We want the pressure that brings the elastic constant C12 of MgS (rock salt) to 46 GPa. A deviation of up to 1 GPa is accepted. The runs use PBEsol, in Quantum ESPRESSO 7.5. Bear in mind that the runs are limited to 0, 3, 6, 9 and 12 GPa.

A first calculation at 9 GPa gives 53 GPa. That is too high. A second point is needed to see the trend. At 12 GPa the value is 57 GPa.

On a straight line through the last two results, the target lies at about 3.8 GPa. At 3 GPa, the nearest available setting, we get 45 GPa. That lies within the tolerance. The search is complete after three runs.